**The band gap of K4HgP2 (R-3m) as a function of biaxial strain in the (0001) plane: locating the target**

This part of the work searches over biaxial strain in the (0001) plane for K4HgP2 (R-3m) until its band gap matches 1.585 eV to within 0.006 eV, using HSE06@PBE calculations in GPAW 26.7.0. The crystal structures were relaxed beforehand with PBEsol. Only 0, +0.8, +1.6 and +2.4 % are open to us as settings for the runs.

At +1.6 %, the starting point, the result is 1.598 eV.

That is too high, and one run doesn't tell us which way to go, so we tried +0.8 % next. It gives 1.627 eV.

That moved us away from the target, so we turned around and ran +2.4 %, which gives 1.567 eV.

Settings +1.6 % and +2.4 % are neighbours, and the target of 1.585 eV lies between their results, but neither result is within the tolerance. The closest is +1.6 %, with 1.598 eV. A straight line between the two results reaches 1.585 eV at about +1.94 %.